# Finding the strain along [0001] under uniaxial stress at which Al3AsP2 (P3m1) reaches a target transverse strain

This section asks which strain along [0001] under uniaxial stress gives Al3AsP2 (P3m1) a transverse strain of 0.31 %, within 0.03 %, and answers it with MS2 calculations in GPAW. Calculations can be done at -1.5, -0.75, +0.75 and +1.5 % and at no other setting.

The first run, at +1.5 %, gives -0.30 %. It is known that a crystal that is stretched in one direction usually shrinks across it. With the current value too low, the search continues at -0.75 %, which yields 0.16 %. A straight line through the last two runs reaches the target at about -1.48 %. The nearest setting available is -1.5 %, which gives 0.31 %. The result lies close enough to 0.31 %, so the search stops after three runs.

The table below lists every run described above, in the order in which it was made.

```
strain (%)	transverse strain (%)
1.5	-0.30
-0.75	0.16
-1.5	0.31
```